At what biaxial strain in its plane does HfTiS4 (single layer) attain a minimum direct gap of 0.621 eV, to within 0.010 eV? Calculations with revTPSS in VASP 6.6.1 are used to answer this. The crystal structures used in these calculations had previously been relaxed with PBE. Calculations are available only at the following settings: 0, +1, +2 and +3 %.

The initial setting is 0 %. This gives 0.531 eV.

The initial calculation was made at an extreme setting and produced a value below the target. This leaves only settings on one side, and the search proceeds to +1 %, for which the result is 0.620 eV. This is within the tolerance around the target, and no further runs are needed. The search required two runs in total.